I searched for the thickness of a film with (001) faces that gives SrSi2 (P4_132) a mean nearest-neighbour distance of 2.606 Å, accepting a deviation of 0.001 Å. All runs used PBEsol with GPAW 26.7.0. Please keep in mind that only 4.9, 6.5, 8.1 and 9.7 Å can be computed. Intermediate settings are not accessible.

At 8.1 Å, the calculation gives 2.627 Å.

That is too high, and a single run does not show which way to go, so the next run was at 4.9 Å. It gave 2.607 Å. With the result inside the tolerance, the search stops at this point.